Adjusting share of Sb replaced by Bi to bring MnCoSb4 (P2/m) to a target lattice parameter b

Aim of these runs: find the share of Sb replaced by Bi at which the lattice parameter b of MnCoSb4 (P2/m) comes to 3.4409 Å within 0.0100 Å. Method: PBE, program: VASP. My calculations are restricted to 0, 25, 50, 75 and 100 %, so the answer has to come from those runs.

First run at 100 %: 3.6629 Å. My first run was at one end of the range of settings, and its value came out too high. That leaves only settings on one side, so I ran 75 % next. It gives 3.6274 Å. Closer, but not there yet. I go on to 50 %, which gives 3.5482 Å. Drawing a straight line through the last two results, I expect the target near 16 %. I run the closest setting, 25 %, and get 3.4653 Å. Right direction, too small a step. Next run at 0 %: 3.3969 Å. No setting reaches 3.4409 Å within the tolerance. The neighbouring settings 0 % and 25 % give results on either side of it, but neither is close enough. The closest is 25 %, at 3.4653 Å. A straight line between the two results reaches 3.4409 Å at about 16 %.